# Finding a crystal with a wanted Young's modulus among crystals that contain vanadium

Using the unnamed code with r2SCAN, the Young's modulus is calculated for one candidate at a time, to find which of 13 crystals that contain vanadium has a value of 565 GPa, within 20 GPa. The volume per atom of each candidate is already known from earlier calculations and is listed in the table below.

```
candidate   structure  volume per atom (Å³)
Ta2VB6           R-3m                   8.7
ZrVN           P4/nmm                  12.7
HfV3N4         P4/mmm                   9.6
TaVW2          P4/mmm                  15.7
NbVO4          Pmn2_1                  12.2
NbVN2            Pmm2                   9.7
Nb5VNi2         P-4m2                  15.7
VWB4             Pmma                   8.3
NbV5CoRh         Pmm2                  13.5
VMoSi2Ge2        Aem2                  13.9
ThVB4            Cmmm                  11.0
VMo3N4          P-6m2                   9.7
V4Fe4BiSb3      P-43m                  16.1
```

Among crystals that contain vanadium, the Young's modulus has mostly been found to decrease as the volume per atom becomes larger in earlier results, so this helped decide which candidate to try next. The search starts with VMoSi2Ge2, which gives 347 GPa. This is too low, so the next candidate has a smaller volume per atom: NbVN2, with 9.7 Å³. It gives 578 GPa. With this value inside the tolerance, this crystal is the one that was looked for.